The aim is to set the biaxial strain in the (0001) plane so that MgZnNF (P-6m2) reaches a density of 4.34 g/cm³, to within 0.01 g/cm³. Calculations with PBEsol in SIESTA are used for this. The available settings are -3, -2, -1 and 0 %. No others can be run.

We start at 0 %. The result is 4.27 g/cm³. The current value is too low. It is known that stretching a crystal usually lowers its density. This points towards -1 %, which gives 4.34 g/cm³. That lies within the tolerance. The search is complete after two runs.